## Biaxial strain in the (0001) plane required for a specified volume per atom in Hf2NiPtSn2 (R3m)

At which biaxial strain in the (0001) plane does the volume per atom of Hf2NiPtSn2 (R3m) come to 19.26 Å³, within 0.04 Å³? Calculations with PBEsol in VASP answer this. Only the settings -1.5, -0.75, 0, +0.75 and +1.5 % can be run.

Run 1 at 0 %: 19.64 Å³. Stretching a crystal usually gives it more volume. With the value too high, this points to -1.5 % as the next setting. Result: 19.28 Å³. This satisfies the tolerance, so no further runs are needed. Total: two runs.